Among 16 films that contain germanium, one with a work function of 2.318 eV, within 0.040 eV, was sought. Candidates were calculated one after another with PBEsol, using GPAW.

Below, each candidate is listed with its mean nearest-neighbour distance, taken from earlier calculations.

| candidate | crystal structure | film | mean nearest-neighbour distance (Å) |
|---|---|---|---|
| Mn2AlInGe2(001) | – | 12 Å, In at the surface | 2.5591 |
| Si2Ge3Pb(010) | Imm2 | 12.2 Å | 2.4705 |
| NiPdGe2(010) | Pmn2_1 | 11.2 Å | 2.4085 |
| Si2GeC(11-20) | R3m | 5.1 Å | 1.9977 |
| Ba2SiGe(010) | Amm2 | 5.0 Å | 2.8271 |
| GeSb(001) | rock salt | 8.6 Å | 2.7946 |
| GeC5(11-20) | P3m1 | 6.9 Å | 1.5564 |
| WSiGe(001) | Cmcm | 11.5 Å | 2.5607 |
| TiTaSi2Ge2(110) | F222 | 6.3 Å | 2.4631 |
| FeCo2Ge(110) | Heusler | 4.0 Å | 2.3670 |
| W2MoSi4Ge2(010) | C2/m | 6.9 Å | 2.5462 |
| ZrGe(100) | NiAs type | 7.5 Å | 2.6720 |
| GeSiC2(11-20) | R3m | 7.9 Å | 1.7024 |
| PdPt5Ge3(010) | Amm2 | 17.6 Å | 2.4885 |
| HfTiGe2(010) | Amm2 | 3.8 Å | 2.6643 |
| Pt2SiGe(001) | – | 7 Å, Ge at the surface | 2.3964 |

The search was guided by a trend seen earlier for films that contain germanium: where the mean nearest-neighbour distance was larger, the work function was mostly smaller.

1. W2MoSi4Ge2(010) was calculated first. Its work function was 4.378 eV.
2. The result was too high, so a crystal with a larger mean nearest-neighbour distance was taken next: Ba2SiGe(010), whose mean nearest-neighbour distance is 2.8271 Å. It gave 2.293 eV.

This was the crystal sought, and the search ended after two runs.